Among 15 crystals that contain tin, one with a band gap of 3.880 eV, within 0.100 eV, is sought. Each candidate gets its own HSE06 calculation in VASP. Each candidate and its formation energy, computed earlier:

| candidate | structure | formation energy (eV/atom) |
|---|---|---|
| Sn2Te5 | C2/m | -0.10 |
| SnO2 | P6_322 | -1.34 |
| SiSnPb2P4 | I-4 | 0.07 |
| ZnSnO3 | Amm2 | -1.39 |
| MgSnPbSe3 | P3m1 | -0.76 |
| AuSn | CsCl type | 0.05 |
| Li2SnTe3 | Cm | -0.59 |
| BeAg2SnS4 | I-4 | -0.53 |
| SnSiO3 | R3m | -1.76 |
| ZnSnN2 | R-3m | 0.24 |
| SnPbO3 | I4/mcm | -1.40 |
| SnO2 | fluorite | -1.43 |
| Hf2SiSnO8 | Immm | -2.89 |
| ZnBeGeSnP4 | Ama2 | -0.23 |
| Ba2ZrSnO6 | P4/mmm | -2.90 |

The choice follows earlier results for crystals that contain tin: those with a higher formation energy mostly have a smaller band gap.

1. First candidate: ZnSnO3, with a band gap of 2.182 eV.
2. That is below the target, so the next candidate should have a lower formation energy: Hf2SiSnO8, whose formation energy is -2.89 eV/atom. It gives 3.817 eV.

The search ends here, with this crystal as the answer.